Target: volume per atom of 14.07 Å³ for KLaZr2O6 (Pmma), within 0.03 Å³. Setting to vary: biaxial strain in the (001) plane. Calculations with PBE in VASP. We can compute at -1.5, -0.75, 0, +0.75 and +1.5 % and at no other settings.

At 0 % the value is 14.21 Å³. −0.75 % is next, because stretching a crystal usually gives it more volume and the value so far is too high. It gives 14.07 Å³. This is within the tolerance of the target. The search ends.